We search 9 crystals that contain hafnium for a formation energy of -1.742 eV/atom, within 0.060 eV/atom, calculating one candidate at a time with SevenNet-l3i5 in SevenNet.

The table gives the mean atomic mass of each candidate, which we know from the start:

```
candidate,structure,mean atomic mass (u)
ZrHfSi2O8,P2,37.82
Zr4HfN5,C2/m,61.34
ZrHfTi2Pb4O12,I4mm,69.31
Hf2SiSnO8,Imm2,52.65
HfTeO4,Cmmm,61.68
Zr2HfTiS6O2,C2,52.76
HfTiO4,P2/c,48.39
Zr3HfS8,P-43m,59.05
ZrHfTi2O8,I-4m2,41.12
```

Among crystals that contain hafnium, a higher mean atomic mass mostly goes with a higher formation energy, judging by earlier results. That guides our choice here. The first candidate is ZrHfTi2O8, which gives -3.162 eV/atom. That is too low, so we pick a crystal with a higher mean atomic mass: Zr4HfN5, at 61.34 u, which gives -1.740 eV/atom. So Zr4HfN5 is our answer, with -1.740 eV/atom. It takes two runs to get there.